Locating a crystal with a specified bulk modulus among crystals of space group P-4m2

This workflow searches 12 crystals of space group P-4m2 for a bulk modulus of 175 GPa, accepting results within 8 GPa. Each candidate is calculated in turn with SevenNet-l3i5 in SevenNet.

The candidates and their volume per atom, as found in earlier calculations, are as follows.

| candidate | volume per atom (Å³) |
|---|---|
| MnFe3CoNi3 | 11.00 |
| Co3Ni3Ru2 | 11.44 |
| GeSnC14 | 7.60 |
| Fe3Ni3Pt2 | 12.30 |
| AlGaIn2Sb4 | 33.15 |
| In2SbP | 31.36 |
| In3AgP2Te2 | 30.52 |
| LiIn3P2Te2 | 29.99 |
| GaAlP2 | 20.82 |
| TiFeNi3Pd3 | 13.23 |
| Si14GeSn | 21.39 |
| Y2O3 | 16.05 |

In earlier results for crystals of space group P-4m2, crystals whose volume per atom is larger mostly have a bulk modulus that is lower. This trend steers the search.

For the first candidate, LiIn3P2Te2, the result is 32 GPa. As the value falls short of the target, a crystal with a smaller volume per atom is chosen next. This is TiFeNi3Pd3, at 13.23 Å³, and the result is 180 GPa. As this falls within the tolerance, the search ends with this crystal after two runs.